Our task is to locate the biaxial strain in the (0001) plane that brings the volume per atom of WMoS4 (P-6m2) to 17.10 Å³, within 0.05 Å³, by means of LDA calculations in SIESTA. Runs may be carried out at -2, -1, 0, +1 and +2 %, and at no other settings.

Starting at 0 %, we obtain 16.86 Å³.

We know from physics that stretching a crystal usually gives it more volume. With the present value too low, the appropriate next setting is +2 %, and the calculation there gives 17.41 Å³.

A linear estimate from the last two results places the target near +0.9 %. We therefore run at +1 %, the nearest setting available, and obtain 17.13 Å³.

The result is within the tolerance, so the target of 17.10 Å³ is met and no further runs are needed.